**Screening films that contain tellurium for a target ionisation energy**

For 8 films that contain tellurium, the ionisation energy is calculated with PBEsol in the unnamed plane-wave code, candidate by candidate, until one reaches 5.67 eV within 0.05 eV.

The table below collects the mean nearest-neighbour distance of all candidates, as obtained in earlier calculations.

| candidate | crystal structure | film | mean nearest-neighbour distance (Å) |
|---|---|---|---|
| Sn3TeSe3S2(110) | – | 8 Å, Te at the surface | 2.5923 |
| PtSnTe4(110) | – | 11 Å, Pt at the surface | 2.6899 |
| Bi2TeO2(101) | I4/mmm | 3.8 Å | 2.3066 |
| GeTe(10-10) | – | 7 Å, Te at the surface | 2.7816 |
| LiTa2AgTe6(010) | C2/m | 7.3 Å | 2.7333 |
| GeTe2O6(010) | P2_1/c | 13.8 Å | 1.8894 |
| In4Te3O3(010) | Cm | 6.3 Å | 2.2930 |
| Pb4TeSe2S(110) | P4mm | 12.3 Å | 2.8425 |

The choice of candidate follows a trend from earlier results for films that contain tellurium: where the mean nearest-neighbour distance is larger, the ionisation energy is mostly lower.

The search starts with Pb4TeSe2S(110), which gives 4.45 eV. Since the value is below the target, a crystal with a smaller mean nearest-neighbour distance is chosen next. This is Bi2TeO2(101), at 2.3066 Å, and it gives 4.62 eV. The result lies below the target. Next is GeTe2O6(010), whose mean nearest-neighbour distance of 1.8894 Å is smaller, and the calculation gives 6.78 eV. Too high. The next candidate, In4Te3O3(010), has a larger mean nearest-neighbour distance of 2.2930 Å and gives 5.49 eV. Result of the search: no match. Over four runs, the computed values together with the search rule have placed the expected mean nearest-neighbour distance between 1.8894 Å and 2.2930 Å, and no untried candidate is in that range. The closest value obtained is 5.49 eV for In4Te3O3(010).